Calculations with PBEsol, done in VASP, are used to find the biaxial strain in the (001) plane at which the mean nearest-neighbour distance of HfSnPb2O6 (P4/m) comes to 2.163 Å, within a tolerance of 0.001 Å. For reference, the available settings are -2.25, -1.5, -0.75 and 0 %, and no others.

Starting at 0 %, the calculation gives 2.177 Å. So far the result is too high, and stretching a crystal usually moves its atoms apart. The search therefore continues with -0.75 %, and the value becomes 2.170 Å. From the last two runs, a linear estimate gives roughly -1.50 %. The next run is at -1.5 %, the nearest available setting, with a result of 2.164 Å. With this, the target of 2.163 Å is reached within the tolerance, and no further runs are needed.